We ask at which strain along [11-20] under uniaxial stress the density of Te (P3_121) reaches 6.88 g/cm³, within 0.01 g/cm³. We answer this with LDA calculations in GPAW 26.7.0. Calculations are available only at -2, -1, 0, +1 and +2 %.

We begin with −2 %, which gives 6.92 g/cm³. The result to date is too high. The next step follows from the fact that stretching a crystal usually lowers its density. Setting 0 % gives 6.85 g/cm³. A linear estimate places the target near −0.9 %. The closest available setting is −1 %. The run gives 6.88 g/cm³. It matches 6.88 g/cm³ within the tolerance. The search ends after three runs.